# Search over biaxial strain in the (001) plane for a target volume per atom in BaSrHf2O6 (P4/mmm)

To find the biaxial strain in the (001) plane at which the volume per atom of BaSrHf2O6 (P4/mmm) comes to 14.87 Å³ within 0.05 Å³, we ran PBE calculations in GPAW. The possible settings were -2, -1, 0, +1 and +2 %, and runs were restricted to these.

We started at 0 %, which gave 14.66 Å³. Because stretching a crystal usually gives it more volume and the last result was too low, the next setting followed directly: +2 %. Its run gave 15.12 Å³. A straight line through the last two runs reached the target at about +0.9 %. The nearest available setting was +1 %, which gave 14.88 Å³. This was within the tolerance, so the search ended after three runs.